Screening crystals that contain aluminium for a target band gap

Target band gap 2.751 eV, tolerance 0.100 eV, among 11 crystals that contain aluminium. Calculations one candidate at a time, PBE in CP2K. The structures used here were first relaxed with r2SCAN.

Each candidate's mean atomic mass is already available:

```
candidate  structure  mean atomic mass (u)
Al2SiO5          P-1                 20.26
Al4Sb3As        Amm2                 68.52
TiTaAl4         Amm2                 56.12
NbAlO4          Pbcn                 30.65
AlAgSeS          R3m                 61.47
Al4CuIr         I422                 60.62
YSc2AlN4         R3m                 32.73
AlCo           P2_13                 42.96
AlInO3            Cm                 37.96
SrNbAl2O6      I-42m                 33.05
Y3Al2BN6        P3m1                 34.63
```

Among crystals that contain aluminium, those with a higher mean atomic mass have mostly had a smaller band gap in earlier results. The choice follows this trend. Run 1: AlCo. Result 0.000 eV. Since the value is below the target, Al2SiO5 follows, with its lower mean atomic mass of 20.26 u. It gives 5.714 eV. Straight-line estimate: mean atomic mass 32.03 u. Next: YSc2AlN4, at 32.73 u. Result 0.187 eV. Linear estimate from the last two results: mean atomic mass about 26.95 u. Closest remaining candidate NbAlO4 (30.65 u) gives 2.712 eV. This crystal meets the target within tolerance, found after four runs. End of search.